**Finding the biaxial strain in the (001) plane that gives Ga2In6Se5S3 (Pm) the wanted effective hole mass**

The goal is to find the biaxial strain in the (001) plane at which the effective hole mass for Ga2In6Se5S3 (Pm) comes to 0.213 mₑ, within 0.004 mₑ. I ran LDA calculations in SIESTA 5.4.2 at several settings. Runs are limited to -2.4, -1.6, -0.8 and 0 %, and no other settings are available.

The first run, at 0 %, gives 0.154 mₑ.

That first value was too low, and because it came from the setting at the edge of the range, there's just one direction left to try. −0.8 % came next and gave 0.188 mₑ.

Drawing a straight line through the last two results puts the target at roughly −1.39 %. The closest available setting, −1.6 %, gives 0.213 mₑ.

This one is inside the tolerance, which ends the search.